Among 8 crystals of 5 elements, which one reaches a mean nearest-neighbour distance of 2.29 Å, to within 0.01 Å? Candidates are calculated one by one with PBEsol in the unnamed code.

For all candidates the mean atomic mass is known in advance:

```json
[
  {"candidate": "Sr2ZnCu2S2O2 (I4/mmm)", "mean atomic mass (u)": 51.5},
  {"candidate": "LiCdAgSiS4 (I-4)", "mean atomic mass (u)": 47.9},
  {"candidate": "YSc8Ga2InN12 (C2/m)", "mean atomic mass (u)": 36.3},
  {"candidate": "CdAg2SnTe3S (P1)", "mean atomic mass (u)": 107.7},
  {"candidate": "Ga2CuAgTeSe3 (P1)", "mean atomic mass (u)": 84.4},
  {"candidate": "K2Ag4IBrCl4 (Pm)", "mean atomic mass (u)": 71.5},
  {"candidate": "Zr2Hf4Ni3Pt3Ge6 (Pmm2)", "mean atomic mass (u)": 116.3},
  {"candidate": "Nb3Ru3Si2GeSn (Pm)", "mean atomic mass (u)": 82.9}
]
```

For crystals of 5 elements, earlier results suggest that a higher mean atomic mass mostly goes with a larger mean nearest-neighbour distance, and the choice of candidates follows this. Starting with K2Ag4IBrCl4, the mean nearest-neighbour distance is 2.70 Å. Too high, so I pick YSc8Ga2InN12, whose mean atomic mass is lower at 36.3 u. Its result is 2.20 Å. The last two results, on a straight line, call for a mean atomic mass near 42.6 u. LiCdAgSiS4 comes closest with 47.9 u and gives 2.27 Å. A linear estimate from the last two results gives a mean atomic mass of about 51.2 u. The closest remaining candidate is Sr2ZnCu2S2O2 (51.5 u). Its result is 2.29 Å. So this is the crystal that fits the target of 2.29 Å. The search ends after four runs.